Which of 11 crystals that contain aluminium has a formation energy of -1.8016 eV/atom, within 0.1000 eV/atom? To answer this, the formation energy is calculated for one candidate at a time with PBEsol in GPAW. For each candidate, the mean nearest-neighbour distance is already known from previous calculations and is tabulated below.

| candidate | mean nearest-neighbour distance (Å) |
|---|---|
| Al2Cu (C2/m) | 2.62 |
| Al4Pt3Ir (Pm) | 2.52 |
| TiAl2BiO6 (R3) | 1.95 |
| Nb6AlGa (Pm-3) | 2.61 |
| Al5CuIr (Cm) | 2.58 |
| Al2SeO2 (I4/mmm) | 2.13 |
| Al4CoNiRu2 (R-3m) | 2.51 |
| LiAlAuPb (F-43m) | 2.96 |
| Al2GaF9 (P4/mmm) | 1.83 |
| AlGaCu (R-3m) | 2.48 |
| TiTaAl2 (Pmmm) | 2.80 |

The choice is guided by earlier results for crystals that contain aluminium: within that group, those with a larger mean nearest-neighbour distance mostly show a higher formation energy.

The search starts with Nb6AlGa, which gives -0.2004 eV/atom.

The result is above the target, which points to a crystal with a smaller mean nearest-neighbour distance. Al2SeO2, whose mean nearest-neighbour distance is 2.13 Å, gives -1.8665 eV/atom.

That is within the tolerance: Al2SeO2 gives -1.8665 eV/atom, and two runs were needed in all.